## Search over thickness of a film with (001) faces for a chosen band gap in AgCl (rock salt)

Search over the thickness of a film with (001) faces for AgCl (rock salt), target band gap 3.58 eV, tolerance 0.02 eV. Method PBE0@PBE, program GPAW. Before these calculations, each structure was relaxed with PBEsol. The calculations can be done at 5.4, 10.9, 16.3 and 21.8 Å and at no other settings.

Starting at 21.8 Å, the result is 3.17 eV. The starting setting was the end of the available range, and its value was too low. The search can move in one direction only. Next: 10.9 Å, giving 3.33 eV. The step was in the right direction but fell short. At 5.4 Å the result is 3.59 eV. The target was 3.58 eV, and this result is within tolerance. Done.